## Search over thickness of a film with (0001) faces for a target density of states near the Fermi level of Ti (P6/mmm)

The question addressed was at what thickness of a film with (0001) faces the density of states near the Fermi level of Ti (P6/mmm) would be 1.163 states/eV per atom, with a tolerance of 0.020 states/eV per atom. It was answered by a series of PBEsol calculations in GPAW 26.7.0. No settings other than 7.5, 10.3, 13 and 15.8 Å could be used for the runs.

A first calculation was carried out at 7.5 Å and gave 1.533 states/eV per atom. Because the opening run sat at an extreme of the range and its result exceeded the target, the search continued from the one side left open. Setting 13 Å was tried next and yielded 1.272 states/eV per atom.

The direction of the last step was correct, but the target had not yet been reached. A run at 15.8 Å gave 1.170 states/eV per atom. This value satisfied the tolerance set for the target, and the search finished after three runs in total.

The table below lists each of these runs in the order in which it was performed.

| thickness (Å) | DOS within 0.2 eV of the Fermi level (states/eV per atom) |
|---|---|
| 7.5 | 1.533 |
| 13 | 1.272 |
| 15.8 | 1.170 |